The aim here is to find the biaxial strain in the (100) plane at which SiGe5N8 (Pm) has a mean nearest-neighbour distance of 1.800 Å, within 0.001 Å. The calculations use PBEsol in the unnamed plane-wave code. Keep in mind that results exist only at -2, -1, 0, +1 and +2 %.

Starting at 0 %, we get 1.807 Å. The value so far is too high. Since stretching a crystal usually moves its atoms apart, the next setting to try is -2 %, which gives 1.792 Å. Drawing a straight line through the last two results puts the target near -0.9 %. The nearest setting we can use is -1 %, with a result of 1.800 Å. It is within the tolerance, so the search is done after three runs.